The search covered 10 crystals of space group R3, and the aim was a bulk modulus of 193.04 GPa, within 4.00 GPa. The bulk modulus was obtained for each candidate in turn with SevenNet-0 in SevenNet.

Earlier calculations had already given the mean nearest-neighbour distance for every candidate. These values are collected below.

```
candidate  mean nearest-neighbour distance (Å)
Si4GeSn3                                  2.52
Mg2HfGeO6                                 1.98
Sc2FeBiO6                                 2.09
V2AlGaO6                                  1.93
Mg2TiGeO6                                 1.95
Al2GeSnO6                                 1.96
Pd4SeS7                                   2.26
LuAl3O6                                   1.91
AlGa2InO6                                 1.95
Mg2ZrGeO6                                 1.99
```

Among crystals of space group R3, a larger mean nearest-neighbour distance had mostly gone with a lower bulk modulus in earlier results. The choice of candidates followed this trend.

The first crystal calculated was Mg2TiGeO6. Its bulk modulus came out at 161.35 GPa. Too low a value led to LuAl3O6, whose mean nearest-neighbour distance of 1.91 Å was smaller. The calculation gave 189.61 GPa. This crystal was therefore the one sought, and the search ended after two runs.